At which pressure does the lattice parameter a of B2SbAs (P-4m2) come to 3.47 Å, to within 0.01 Å? Calculations with PBEsol in Quantum ESPRESSO 7.5 are used to find out. Runs are limited to 0, 4, 8 and 12 GPa.

Run 1 at 0 GPa gives 3.53 Å. Pressure usually shortens the lattice parameters, and the value so far is too high. The next run accordingly uses 4 GPa and yields 3.50 Å. A straight line through the last two runs reaches the target at about 8.0 GPa. The nearest available setting is 8 GPa, which gives 3.47 Å. This is within the tolerance, and the search ends.